**Finding the strain along a shortest lattice vector under uniaxial stress at which VReS4 (single layer) reaches a wanted band gap**

Using GPAW with PBE, we search for the strain along a shortest lattice vector under uniaxial stress at which the band gap of VReS4 (single layer) equals 0.901 eV, allowing 0.020 eV. Runs can be performed at 0, +1.5, +3 and +4.5 %, but not at any intermediate setting.

The first calculation, at +1.5 %, yields 1.027 eV. This is too high, and one run does not show which way to go, so we try +3 %, which gives 0.910 eV. This matches the target of 0.901 eV within the tolerance, so the search ends.